This page records a search among 12 crystals of space group P31m for a mean nearest-neighbour distance of 2.36 Å (tolerance 0.03 Å). Calculations were done one by one with MACE-MPA-0+D3(BJ) in MACE.

I had the mean atomic mass for every candidate beforehand. Here it is:

```
candidate      mean atomic mass (u)
Ga3In9Te2Se9S                    93
AlGa2In3As3P3                    69
Al5GaN6                          24
B6P5N                            19
SiGeBi2Te6                      128
B6As5N                           38
B6Sb5N                           57
AlGa9In2Se3S9                    59
Ga3In9TeSe9S2                    89
Al3Ga3SbAs3P2                    58
Ga9In3Te2SeS9                    66
Al5InP6                          36
```

I chose the next candidate using a trend from earlier results for crystals of space group P31m: where the mean atomic mass is higher, the mean nearest-neighbour distance is mostly larger as well.

I started with Ga3In9Te2Se9S, which gives 2.62 Å. To bring the value down I chose Ga9In3Te2SeS9, with a lower mean atomic mass (66 u). It gives 2.45 Å. The linear estimate from the last two points gives a mean atomic mass of about 52 u. Of the remaining crystals, B6Sb5N comes closest at 57 u, with 1.98 Å. To bring the value up I chose AlGa9In2Se3S9, with a higher mean atomic mass (59 u). It gives 2.38 Å. This is the crystal I was looking for, so the search ends here.